### Finding the strain along [0001] under uniaxial stress that gives CoSn (P6/mmm) the mean nearest-neighbour distance we want

Which strain along [0001] under uniaxial stress gives CoSn (P6/mmm) a mean nearest-neighbour distance of 2.602 Å, to within 0.003 Å? We find out by calculating with PBEsol in VASP 6.6.1. We can only run calculations at -3, -1.5, 0, +1.5 and +3 %, so those are the settings we have to work with.

We begin with 0 %, which gives 2.578 Å. Right now we are too low. Here the physics helps: stretching a crystal usually moves its atoms apart. That points us to +3 %, which gives 2.603 Å. Close enough: the result sits within the tolerance, so the search ends here. An interpolation between the runs gives about +2.88 % for exactly 2.602 Å.